### Maximum zone-centre phonon frequency without LO shift of crystals of space group R3m: search for a target value

The maximum zone-centre phonon frequency without LO shift was to come to 547.34 cm⁻¹, within 20.00 cm⁻¹, for one of 13 crystals of space group R3m. The candidates were calculated singly with PBE in CP2K.

The mean atomic mass of each candidate was already known and is listed below.

```
candidate,mean atomic mass (u)
Sc2PdPtBi2,134.9
GeSnPb2,151.4
SrTiO3,36.7
ZnSnAsP,72.5
CdHgTeSe,129.9
ZnSnN2,53.0
Si6GeSn,45.0
GePb2C,124.8
KNbSe3,73.8
GaInP2,61.6
CdPbTeS,119.8
CrAgTe2,103.8
BaSrSO,68.3
```

For crystals of space group R3m, a higher mean atomic mass had mostly gone with a lower maximum zone-centre phonon frequency without LO shift in earlier results, and this was used to decide which candidate to try.

CdPbTeS came first and gave a maximum zone-centre phonon frequency without LO shift of 166.37 cm⁻¹. The result was too low. Next came SrTiO3, with a lower mean atomic mass of 36.7 u, which gave 553.71 cm⁻¹. This was the crystal that was sought, and the search stopped after two runs.